## Matching a target heat capacity at 300 K in SiC (zinc blende) by varying the share of Si replaced by Ge

The question here is at which share of Si replaced by Ge the heat capacity at 300 K of SiC (zinc blende) reaches 15.1 J/(K·mol of atoms), within 0.1 J/(K·mol of atoms). We answer it with PBEsol calculations in VASP 6.6.1. The calculations are restricted to the following settings: 0, 25, 50, 75 and 100 %.

A first calculation at 25 % gives a value of 14.4 J/(K·mol of atoms). This is too low, and a single run does not show which way to go. A second run at 75 % gives 15.8 J/(K·mol of atoms).

Drawing a straight line through the two most recent points gives roughly 50 % for the target. The closest setting we can use is 50 %, and it yields 15.1 J/(K·mol of atoms). The search is therefore complete after three runs.